Determination of the biaxial strain in the (0001) plane at which Na3LiS4 (P3m1) attains a specified density

At what biaxial strain in the (0001) plane does the density of Na3LiS4 (P3m1) reach 2.012 g/cm³, within 0.007 g/cm³? Calculations with PBEsol in VASP 6.6.1 are used to answer this. The available runs are limited to the settings -2, -1, 0, +1 and +2 %.

The search begins at 0 %, which gives 2.079 g/cm³. The search has so far produced a value that is too high. Because stretching a crystal usually lowers its density, it proceeds to +2 %, where the result is 2.014 g/cm³. That result lies within the tolerance, and the search is complete.